**Finding the biaxial strain in the (0001) plane that gives La2ScAlO6 (R-3) a chosen minimum direct gap**

For La2ScAlO6 (R-3), the minimum direct gap should reach 4.33 eV, within 0.01 eV. The task is to find the biaxial strain in the (0001) plane at which this happens. Each run is a BLYP calculation in SIESTA. A relaxation with PBEsol was done first. The calculations here use the resulting structures. The set of possible settings is -1.6, -0.8, 0, +0.8 and +1.6 %, and no others can be run.

The search begins at −1.6 %. Here the result is 4.52 eV. A value above the target at the end of the range leaves only one direction open. The run with −0.8 % comes next and gives 4.47 eV. A linear estimate from the last two runs puts the target near +1.44 %. The closest setting I can use is +1.6 %. The result there is 4.25 eV. Following a straight line through the last two points, the target lies near +0.73 %. The next run is therefore at +0.8 %. It gives 4.33 eV. This result is within the tolerance of the target. The search ends here.